We ask which of 11 crystals that contain caesium has a refractive index of 1.745, within 0.020, and calculate the refractive index one candidate at a time with PBE in Quantum ESPRESSO. Before these calculations, we relax the crystal structures with PBEsol.

Previous calculations supply the band gap for each candidate, listed here.

| candidate | structure | band gap (eV) |
|---|---|---|
| Cs3RbH4 | Pm-3m | 1.8 |
| Cs2AgSbCl6 | Fm-3m | 1.2 |
| Cs2AlAgF6 | Fm-3m | 3.5 |
| Cs2BrCl | Heusler | 5.0 |
| CsRb3H4 | Pm-3m | 2.4 |
| CsCdCl3 | cubic perovskite | 1.8 |
| Cs2IBr | Heusler | 4.3 |
| CsKH2F4 | I422 | 6.6 |
| CsH | rock salt | 2.3 |
| CsKAgSbCl6 | F-43m | 1.2 |
| Cs2TeCl6 | Fm-3m | 2.6 |

The search draws on earlier results for crystals that contain caesium, in which the refractive index is mostly lower where the band gap is larger. Our first calculation, on CsKH2F4, returns 1.422. Since the value lies below the target, we choose a smaller band gap and calculate Cs2IBr (4.3 eV), which gives 1.806. A linear estimate from the last two results suggests a band gap of about 4.7 eV. Among those left, Cs2BrCl is closest with 5.0 eV. Its result is 1.736. With this result the search finds its crystal and stops after three runs.